# Which of the crystals of three elements reaches a chosen bulk modulus

Among 12 crystals of three elements, we seek a bulk modulus of 45.10 GPa, allowing a deviation of 6.00 GPa. Calculations with BEEF-vdW in VASP proceed one candidate at a time. The table below lists the volume per atom for every candidate, taken from earlier calculations.

| candidate | volume per atom (Å³) |
|---|---|
| AlCuTe2 (I-42d) | 28.7 |
| TiNbAl2 (P4/mmm) | 16.5 |
| Ba3InO (Pm-3m) | 34.1 |
| AlAgTe2 (I-42d) | 32.2 |
| Zn3GaN4 (P-43m) | 12.3 |
| HfSiS4 (I4_1/amd) | 21.1 |
| TaSi3Ge4 (P-43m) | 23.5 |
| Ca3GeO (Pm-3m) | 21.6 |
| TaCuRu2 (Heusler) | 14.6 |
| GaFeCo2 (Heusler) | 11.8 |
| ScAuO2 (R-3m) | 14.4 |
| Y3InO (Pm-3m) | 22.1 |

The choice of the next candidate follows a trend seen in earlier results for crystals of three elements: a larger volume per atom mostly comes with a lower bulk modulus.

A first calculation, for TaSi3Ge4, returns 67.39 GPa.

The value lies above the target. We therefore choose AlAgTe2, with a larger volume per atom of 32.2 Å³, and obtain 39.05 GPa.

A straight line through the last two results puts the target at a volume per atom of about 30.3 Å³. Among the remaining candidates, AlCuTe2 comes nearest (28.7 Å³), and it gives 46.85 GPa.

After three runs, AlCuTe2 yields 46.85 GPa and so meets the target.